Here we search 11 crystals of space group I4/mmm for a density of 2.58 g/cm³, allowing 0.40 g/cm³ either way. Every calculation is a PBE run in VASP 6.6.1, made for one candidate before moving on. The mean atomic mass of each candidate is already known and is given in the table below.

| candidate | mean atomic mass (u) |
|---|---|
| GaIn3Sb2N2 | 86 |
| CdS5 | 45 |
| KCd2 | 88 |
| Ir3Bi | 196 |
| Ga2C | 50 |
| Zr2F | 67 |
| BP3 | 26 |
| GeP4 | 39 |
| Si4B | 25 |
| Ti2Re2Pb | 135 |
| Ti2SnTe3 | 100 |

Among crystals of space group I4/mmm, a higher mean atomic mass has mostly gone with a higher density in earlier results, and this guides which candidate to try.

1. The search opens with Ti2Re2Pb, which gives 11.46 g/cm³.
2. That is too high, so we turn to a crystal with a lower mean atomic mass: GeP4, whose mean atomic mass is 39 u. It gives 3.98 g/cm³.
3. The result is above the target. The next candidate should have a lower mean atomic mass, and Si4B, at 25 u, gives 2.46 g/cm³.

This crystal is therefore the one we wanted, found after three runs.